## Control of band gap in AlN (wurtzite) by biaxial strain in the plane normal to [001]

This section searches for the biaxial strain in the plane normal to [001] that gives AlN (wurtzite) a band gap of 4.76 eV, with a tolerance of 0.05 eV. All runs use r2SCAN, as implemented in the unnamed code. Calculations are available only at -2.97, -0.22, 0, +0.66 and +2.36 %.

The search begins at +2.36 %, with a result of 4.37 eV. The value from the first run, at the end of the range, is too low. The search therefore continues on the one remaining side with 0 %, which yields 4.87 eV. Drawing a straight line through the last two results gives about +0.52 % for the target. We use +0.66 %, the nearest available setting, and obtain 4.73 eV. The target value 4.76 eV is reached within the tolerance, which ends the search.